## Searching crystals that contain indium for a chosen minimum direct gap

The task is to find a crystal with a minimum direct gap of 1.45 eV, within 0.10 eV. There are 11 crystals that contain indium to choose from. We calculate them one by one with optB86b-vdW in VASP. We did not relax the structures again. They had been relaxed with PBEsol before.

We start from the mean atomic mass, which is known for all candidates:

\begin{tabular}{lrr}
\hline
candidate & structure & mean atomic mass (u) \\
\hline
YScInN3 & I4mm & 48.5 \\
AlInS3 & R-3c & 47.6 \\
ScAlIn2O6 & R3 & 39.8 \\
InAlSb2 & P-4m2 & 96.3 \\
ZnIn2O4 & spinel & 51.3 \\
ScInO3 & C2/m & 41.6 \\
ScIn3C3 & P6\_3/mmc & 60.8 \\
ScInO3 & R32 & 41.6 \\
GaInO3 & C2/m & 46.5 \\
AlInO3 & R-3c & 38.0 \\
NbInO4 & P2/c & 45.3 \\
\hline
\end{tabular}

The mean atomic mass helps us here. In earlier results for crystals that contain indium, crystals with a higher mean atomic mass mostly had a smaller minimum direct gap.

1. Our first choice is NbInO4. The calculated minimum direct gap is 3.45 eV.
2. This is too high. So we pick a crystal with a higher mean atomic mass: ScIn3C3, with 60.8 u. It gives 0.43 eV.
3. Linear estimate puts the mean atomic mass at about 55.6 u, so ZnIn2O4 (51.3 u) is next. It gives 1.36 eV.

With this crystal the search is complete.